## Finding the pressure that gives HfSn2S6 (C2/m) a chosen lattice parameter b

The lattice parameter b of HfSn2S6 (C2/m) depends on the pressure. We look for the pressure that gives 3.6216 Å, within 0.0040 Å. For this we run PBE+D3(BJ) calculations in VASP. The calculations can be done only at 0, 1.5, 3, 4.5 and 6 GPa.

A first run at 0 GPa gives 3.6395 Å. So far the result is too high. Since pressure usually shortens the lattice parameters, we move to 3 GPa. The result is 3.6004 Å. By a straight line through the last two points, the target lies at about 1.4 GPa. We run at 1.5 GPa, the nearest setting. This gives 3.6189 Å. The run at 1.5 GPa gives 3.6189 Å. That is close enough to 3.6216 Å. We needed three runs in total.